At which strain along [001] under uniaxial stress does the mean nearest-neighbour distance of ZrO2 (P4_2/nmc) reach 2.073 Å, within 0.001 Å? Calculations with PBEsol in GPAW are used to find out. Calculations are available only at -1, 0, +1 and +2 %.

Run one is made at 0 % and gives 2.068 Å. The result lies below the target. To learn which way to move, a second run is made at +1 %. It gives 2.064 Å. A straight line through the last two runs reaches the target at about −1.2 %. The nearest available setting is −1 %, which gives 2.073 Å. This is within the tolerance, and the search ends.